# The net spin moment per atom of films with (010) faces: finding a suitable crystal

The problem is to find which of 9 films with (010) faces has a net spin moment per atom of 0.791 μB, within 0.090 μB. The net spin moment per atom is calculated with AM05 in SIESTA, for one candidate at a time. All structures entered the calculations in the form obtained from an earlier relaxation with PBEsol.

We begin from the values of density of states near the Fermi level found in earlier calculations, which are given for each candidate in the table.

\begin{tabular}{lrrr}
\hline
candidate & crystal structure & film & DOS within 0.2 eV of the Fermi level (states/eV per atom) \\
\hline
Fe5Ni(010) & Cmmm & 7.8 Å & 1.073 \\
Fe2Co(010) & Fmmm & 9.9 Å & 0.871 \\
Zr2VCN2(010) & Imm2 & 6.7 Å & 0.336 \\
Mn2AsP(010) & Pmc2\_1 & 17.7 Å & 0.603 \\
Fe3CoNiPd(010) & Amm2 & 7.3 Å & 1.046 \\
CoNi2Si3(010) & – & 10 Å, Co at the surface & 0.425 \\
TiVO4(010) & Cmmm & 6.5 Å & 0.313 \\
FeCo(010) & P2\_1/m & 5.9 Å & 0.980 \\
HfTaCrN3(010) & Imm2 & 8.7 Å & 0.287 \\
\hline
\end{tabular}

Among films with (010) faces, a higher density of states near the Fermi level has mostly gone together with a larger net spin moment per atom in earlier results. We use this tendency to choose among the candidates. The search starts at Fe2Co(010), whose calculated net spin moment per atom is 2.301 μB. The result exceeds the target. We therefore turn to Zr2VCN2(010), whose density of states near the Fermi level is lower at 0.336 states/eV per atom, and obtain 0.045 μB. The last two results suggest, on a straight line, a density of states near the Fermi level of about 0.513 states/eV per atom. We therefore calculate CoNi2Si3(010), whose density of states near the Fermi level of 0.425 states/eV per atom is the closest remaining, and obtain 0.011 μB. The result for CoNi2Si3(010) has moved away from the target, contrary to the rule of thumb. Evidently the density of states near the Fermi level is not all that determines the outcome. The search continues. As the result is too low, we proceed to Mn2AsP(010), whose density of states near the Fermi level of 0.603 states/eV per atom is higher. The calculation gives 0.841 μB. This meets the requirement, and the search is complete after four runs.